The goal is a mean nearest-neighbour distance of 2.4193 Å for Co4Cu3 (P3m1), within 0.0020 Å, by adjusting the shear strain between [1-100] and [11-20]. The runs below were done with PBEsol in the unnamed code. The set of settings is fixed at 0, +1.5, +3 and +4.5 %, and runs outside that set are not possible.

A first run at 0 % comes out at 2.4335 Å. At an end of the range, the first value was too high. There is nothing further out to try, so the search steps inward to +3 %, where the value is 2.4137 Å.

A linear estimate based on the last two runs suggests +2.2 %. The closest setting is +1.5 %, and the calculation there gives 2.4229 Å. No setting hits the target. The target of 2.4193 Å lies between the results for +1.5 % and +3 %, which are neighbouring settings, but neither result is within tolerance. The closest is +1.5 %, with 2.4229 Å. A straight line between the two results reaches the target at about +2.1 %.

Here are all the runs described above, in the order they were made:

| strain (%) | mean nearest-neighbour distance (Å) |
|---|---|
| 0 | 2.4335 |
| 3 | 2.4137 |
| 1.5 | 2.4229 |